### What strain along [010] under uniaxial stress gives TiSi2 (Fddd) the uniaxial stress we are after

At what strain along [010] under uniaxial stress does the uniaxial stress of TiSi2 (Fddd) reach −3.6 GPa, to within 0.4 GPa? Calculations with MACE-MPA-0 in MACE 0.3.16 answer the question. The choice is limited, as the calculations can be carried out only at -1.5, -0.75, +0.75 and +1.5 %.

The first run, at +1.5 %, gives 3.6 GPa. Because more stretching needs more tensile stress, a value that is too high points towards +0.75 %. Running that setting yields 1.8 GPa. The linear estimate from the two latest runs is about −1.50 %. Running at −1.5 %, the nearest possible setting, gives −3.6 GPa. This falls within the tolerance of the target, and the search ends after three runs.